Among 10 crystals of space group Fm-3m, the aim is a density of states near the Fermi level of 0.19 states/eV per atom (tolerance 0.02 states/eV per atom). Candidates are calculated one by one using SCAN in VASP 6.6.1.

The table lists each candidate with its known mean atomic mass.

\begin{tabular}{lr}
\hline
candidate & mean atomic mass (u) \\
\hline
LaMg3 & 52.96 \\
Cu3Sn & 77.34 \\
CsLaTa2O6 & 72.97 \\
Ca6SiSnN2 & 41.53 \\
Ag3Sn & 110.58 \\
AlFe3 & 48.63 \\
Pd3Sn & 109.49 \\
Ca6SiGeN2 & 36.92 \\
Ca6SiBiN2 & 50.55 \\
Ag3Au & 130.15 \\
\hline
\end{tabular}

Guided by earlier results for crystals of space group Fm-3m, in which the density of states near the Fermi level is mostly lower where the mean atomic mass is higher, the search proceeds accordingly.

For LaMg3, the first candidate, the density of states near the Fermi level comes out as 0.47 states/eV per atom. Too high: the next candidate needs a higher mean atomic mass. Cu3Sn, at 77.34 u, yields 0.20 states/eV per atom. After two runs, this crystal is identified as the one sought.